We sought the biaxial strain in the (001) plane at which Zn13Fe (C2/m) had an in-plane stress of 2.64 GPa, within 0.30 GPa, and answered the question with PBE in VASP. Only the settings -2, -1, +1 and +2 % were open to calculation.

The first run, at −1 %, gave −1.54 GPa. Because more stretching needs more tensile stress, and the value up to this point was too low, +2 % was taken as the next setting. It yielded 2.61 GPa. The result at +2 %, 2.61 GPa, was close enough to 2.64 GPa, and the search stopped there.